### A crystal with a prescribed density of states near the Fermi level from among crystals that contain selenium

Among 8 crystals that contain selenium, I looked for one with a density of states near the Fermi level of 0.44 states/eV per atom within 0.01 states/eV per atom, calculating the density of states near the Fermi level with vdW-DF-C09 in SIESTA for one candidate at a time. The structures used here had been relaxed with PBE in advance. I list below the mean atomic mass of each candidate, which is known in advance.

| candidate | structure | mean atomic mass (u) |
|---|---|---|
| Cr2FeSe2S2 | C2/m | 55 |
| NbSnPb2Se6 | P4/mmm | 110 |
| GaHgTeSe | P4/mmm | 119 |
| GaCuTeSe | P4/mmm | 85 |
| GaAgTeSe | P4/mmm | 96 |
| GaInSe2 | P4/mmm | 86 |
| NaGaTeSe | P4/mmm | 75 |
| LaTiSeO2 | P4/mmm | 60 |

The choice of candidates was guided by earlier results for crystals that contain selenium, in which a higher mean atomic mass was mostly accompanied by a lower density of states near the Fermi level.

1. The first candidate was NaGaTeSe, for which I obtained a density of states near the Fermi level of 0.72 states/eV per atom.
2. The result lies above the target, which calls for a higher mean atomic mass. I took GaHgTeSe, at 119 u, and its calculation gave 0.39 states/eV per atom.
3. A straight line through the last two results puts the target at a mean atomic mass of about 112 u. Of the remaining candidates, NbSnPb2Se6 comes closest, at 110 u, and it gave 0.32 states/eV per atom.
4. The calculation for NbSnPb2Se6 departs from the rule of thumb, moving away from the target. Other factors besides the mean atomic mass evidently play a role. I proceeded with the search. Since the result is below the target, the next candidate was GaCuTeSe, with a lower mean atomic mass of 85 u. This gave 0.44 states/eV per atom.

This agrees with 0.44 states/eV per atom within the tolerance, so no further candidates needed to be examined.